We ask what biaxial strain in the (001) plane brings the mean nearest-neighbour distance of Si3Ge3SnC (Pmm2) to 2.207 Å, allowing a deviation of 0.002 Å. The answer is sought through calculations with r2SCAN in VASP 6.6.1. At our disposal are runs at the settings -3.6, -2.4, -1.2 and 0 % and at no others, and it is within this set that the answer has to be found.

The first run, at 0 %, gives 2.218 Å. It is known that stretching a crystal usually moves its atoms apart. With the current value too high, this fixes the side on which the search must continue, and the run with −1.2 % returned 2.207 Å. This meets the target 2.207 Å within the tolerance, which concludes the search after two runs.